# Locating the share of Cu replaced by Ag at which CuScO2 (R-3m) reaches a target density

The aim is to find the share of Cu replaced by Ag that brings the density of CuScO2 (R-3m) to 5.676 g/cm³, within 0.050 g/cm³. We answer this with PBEsol in Quantum ESPRESSO 7.5. The available settings are limited to 0, 25, 50, 75 and 100 %.

A first run at 75 % gives a value of 5.426 g/cm³. This is too low, and a single run does not show which way to go, so we add a run at 100 %. It gives 5.668 g/cm³. This value is within the tolerance, which ends the search.